## Adjusting biaxial strain in its plane to reach a set band gap in BiSbS3 (single layer)

Runs with PBEsol+D3(BJ) in GPAW 26.7.0 were made to find the biaxial strain in its plane at which BiSbS3 (single layer) had a band gap of 0.60 eV, within 0.03 eV. The workflow allowed runs at 0, +1.5, +3 and +6 % and at no other settings.

The search began at +1.5 %, which gave 0.68 eV. Being too high, the first result alone did not indicate which way to move. A second run at +3 % gave 0.53 eV. No setting satisfied the tolerance. The results for the neighbouring settings +1.5 % and +3 % enclosed the target of 0.60 eV, and the closer one was for +3 %, at 0.53 eV. A straight line through both results crossed the target at about +2.3 %.